### HfO2 (P4_2/nmc): setting the in-plane stress through the choice of biaxial strain in the (100) plane

To find the biaxial strain in the (100) plane at which HfO2 (P4_2/nmc) has an in-plane stress of 3.8 GPa (within 0.8 GPa), I ran a series of PBEsol calculations in VASP 6.6.1. Please keep in mind that only -2.4, -1.2, +1.2 and +2.4 % can be computed. Intermediate settings are not accessible.

At -2.4 %, the calculation gives -8.7 GPa.

Because more stretching needs more tensile stress, and the current value is too low, the appropriate next step is +1.2 %. The run there gives 3.5 GPa. This meets the target within the tolerance. The search is complete after two runs.